This section follows a search for the biaxial strain in the (010) plane that gives InBr (Cmcm) a density of 5.11 g/cm³, within 0.01 g/cm³, the density being calculated with AM05 in VASP 6.6.1. Only the settings -4.5, -3, -1.5 and 0 % are open to calculation, which means that the value in question has to be located within this fixed set.

The first run, at -4.5 %, gives 5.37 g/cm³.
It is known that stretching a crystal usually lowers its density. With the current value too high, this fixes the side on which the search must continue, and the run with -3 % returned 5.30 g/cm³.
Taking the last two results as lying on a straight line gives an estimate of about +1.1 % for the target. The closest setting available is 0 %, where the calculation gives 5.11 g/cm³.
The result falls within the tolerance of the target, and the search is complete after three runs.